# Finding the biaxial strain in the (001) plane at which Nb4CN2 (I4/mmm) reaches a set volume per atom

Using PBE in VASP, I search for the biaxial strain in the (001) plane that gives Nb4CN2 (I4/mmm) a volume per atom of 12.14 Å³, with a tolerance of 0.03 Å³. Runs are possible at -1.5, -0.75, 0, +0.75 and +1.5 %, and at no settings outside this list.

My first run is at 0 % and gives 12.22 Å³. At this point the result was too high. It is known that stretching a crystal usually gives it more volume, so the next run used -0.75 % and gave 12.08 Å³. No setting meets the target. Settings -0.75 % and 0 % are neighbours, and 12.14 Å³ falls between their results, yet both miss by more than the tolerance. I report -0.75 % as the closest, at 12.08 Å³, and note that linear interpolation puts the target near -0.43 %.